Finding a crystal with a given ionisation energy among films that contain selenium

The target is an ionisation energy of 4.647 eV, with a tolerance of 0.060 eV, and the candidates are 10 films that contain selenium. Their ionisation energy is calculated one by one with PBE in VASP.

Earlier calculations provide the band gap of each candidate, and the table below summarises them.

```
candidate          crystal structure                    film  band gap (eV)
Zn5Se3S2(100)                  I-4m2                   8.0 Å          1.973
Cs2Se3(100)                   Cmc2_1                   8.1 Å          1.111
MgCdSeS(11-20)                  P3m1                   8.4 Å          2.130
GeSe2(100)                      Fdd2                   9.8 Å          1.182
Ti3Se2O4(001)                      –  7 Å, Se at the surface          0.630
Zn2Hg3Te4Se(010)                  Cm                   9.0 Å          0.876
GeSn4Te4Se(11-20)                R3m                   6.6 Å          0.499
Zn4CdSeS4(11-20)                 R3m                   3.9 Å          2.625
CdHg4Se5(100)                  I-4m2                   4.4 Å          1.203
MgZn3SeS3(11-20)                 R3m                   5.9 Å          2.559
```

Earlier results suggest a useful rule for films that contain selenium: where the band gap is larger, the ionisation energy is mostly higher as well. The search followed this rule in choosing candidates.

The first candidate is Ti3Se2O4(001), and its ionisation energy comes out as 6.153 eV. The value exceeds the target, and the search therefore moves to a smaller band gap. For GeSn4Te4Se(11-20), with a band gap of 0.499 eV, the result is 4.639 eV. With this result the search is complete: this crystal is the one that was looked for, and it took two runs to find it.